Looking for a band gap of 0.879 eV within 0.100 eV among 9 crystals of space group I-4m2 that contain phosphorus, calculating one candidate at a time with PBE in SIESTA 5.4.2.

For a start, here is the mean nearest-neighbour distance of each candidate from earlier calculations.

```
candidate    mean nearest-neighbour distance (Å)
AlSb2AsP2                                 2.5666
Y2AsPO8                                   1.7629
Al3SbP2                                   2.4663
Ga5AsP4                                   2.4141
Ga3SbP2                                   2.4731
CaFeCoP2                                  2.3826
Al3Ga2In2P7                               2.4299
B3SbP2                                    2.0534
YScP2O8                                   1.6796
```

In earlier results for crystals of space group I-4m2 that contain phosphorus, those with a larger mean nearest-neighbour distance mostly showed a smaller band gap. So we lean on the mean nearest-neighbour distance when choosing.

The first run is CaFeCoP2, giving 0.000 eV. That falls short. Trying a smaller mean nearest-neighbour distance with B3SbP2 (2.0534 Å) gives 0.557 eV. Drawing a straight line through the two latest points suggests a mean nearest-neighbour distance near 1.8631 Å. So next is Y2AsPO8 (1.7629 Å): 3.744 eV. Search closed after three runs without a hit. Going by the results so far and the rule we used to steer the search, the crystal we want should have a mean nearest-neighbour distance between 1.7629 Å and 2.0534 Å, but none of the remaining candidates falls in that window. The closest was B3SbP2, at 0.557 eV.